A crystal with a set minimum optical phonon frequency, sought among crystals of space group R3m

Among 10 crystals of space group R3m, one with a minimum optical phonon frequency of 95.66 cm⁻¹, within 1.00 cm⁻¹, is to be found. Candidates are calculated one at a time with PBE+D3(BJ) in VASP 6.6.1.

Known volume per atom of the candidates, from previous calculations:

```
candidate,volume per atom (Å³)
HfSeS,22.8
GaSbTe2S,25.5
HgPbTe2,37.6
AsPTe2Se,24.3
SnSb2Te2Se2,28.9
BiPTe2S,26.0
ScSbTe2Se,27.7
Ga2PBr,26.0
Sc2TeSe2,24.7
Zn2TeSe,25.4
```

Earlier results for crystals of space group R3m show that those with a larger volume per atom mostly have a lower minimum optical phonon frequency. This was used to guide the choice. For AsPTe2Se, taken first, the minimum optical phonon frequency is 60.02 cm⁻¹. Below target, so the next candidate has a smaller volume per atom: HfSeS at 22.8 Å³, giving 95.76 cm⁻¹. HfSeS meets the target of 95.66 cm⁻¹ with 95.76 cm⁻¹, after two runs.